Runs with PBEsol in Quantum ESPRESSO 7.5 are used to find the biaxial strain in the (10-10) plane at which Zr (hcp) has a density of 6.671 g/cm³, to within 0.010 g/cm³. Calculations are available only at the following settings: 0, +1, +2 and +3 %.

The first setting tried is 0 %, and the value there is 6.737 g/cm³.

The next run uses +1 % and gives 6.672 g/cm³. This choice follows from the value so far being too high, since stretching a crystal usually lowers its density.

As this falls within the tolerance, the search is complete.